Calculations with LDA in CP2K are used to answer one question: at which biaxial strain in the (001) plane does Si3Sn5 (P1) reach a density of 5.700 g/cm³, within 0.008 g/cm³? The available settings are limited to -2.4, -1.6, -0.8 and 0 %. Other settings cannot be computed.

At -2.4 %, the starting point, the value comes out as 5.811 g/cm³. Here the result is too high. Since stretching a crystal usually lowers its density, we can tell where to look rather than guess. The next run uses -1.6 %, and it yields 5.770 g/cm³. Following the straight line through the last two runs leads to about -0.23 %. So the next run is at 0 %, which yields 5.650 g/cm³. The last two runs define a straight line. It meets the target at about -0.67 %, so we take the nearest setting, -0.8 %. The result is 5.706 g/cm³. This is within the tolerance of the target, so the search ends after four runs.